# Finding a crystal with a set volume per atom among crystals of space group P3m1

Runs with PET-OMAD-S in UPET 0.3.1 are used to find a crystal with a volume per atom of 9.464 Å³, within 0.600 Å³. There are 10 crystals of space group P3m1 to choose from, and they are calculated one at a time.

The following table gives the mean atomic mass of each candidate, known beforehand.

```
candidate   mean atomic mass (u)
IrRu3                     123.86
Hg3SeS2                   124.14
InAgSn                    113.80
TiMo3CN3                   48.72
Al3In3P2N4                 45.28
Mg2Zn2SeS3                 44.32
In2BSb2P                   85.82
HfTaVC3                    74.40
ScBN2                      20.95
AlGa7As8                   69.65
```

The choice of candidates is guided by earlier results. For crystals of space group P3m1, those with a higher mean atomic mass mostly have a larger volume per atom.

1. AlGa7As8 is calculated first. It gives 22.744 Å³.
2. The target is lower than this. A lower mean atomic mass is needed. ScBN2, with 20.95 u, yields 9.964 Å³.

This is within the tolerance. This crystal is the one sought.